The question is at which share of Ga replaced by Al the lattice parameter c of GaInCu2O4 (P-3m1) reaches 11.644 Å, within 0.001 Å. I answered it with calculations using MACE-MPA-0 in MACE 0.3.16. Keep in mind that calculations could only be done for 0, 33.3, 66.7 and 100 %.

I began at 0 % and got 11.661 Å.

With the first run at the end of the range already too high, the search could only move one way. Running 66.7 % gave 11.643 Å. That matches 11.644 Å within tolerance, so the search is done.